To locate the pressure giving a band gap of 0.47 eV (within 0.03 eV) for InSb (zinc blende), a series of B1WC calculations was run in VASP. All crystal structures had been relaxed with r2SCAN before these calculations. The grid of settings comprised 0, 1, 2 and 3 GPa only.

The search began at 3 GPa, where the value was 0.70 eV. The starting run was made at the end of the available range, and its value was too high. Only settings on one side were left, and 1 GPa was tried next. It gave 0.46 eV. This agreed with the target of 0.47 eV within the tolerance, and no more runs were needed after two runs.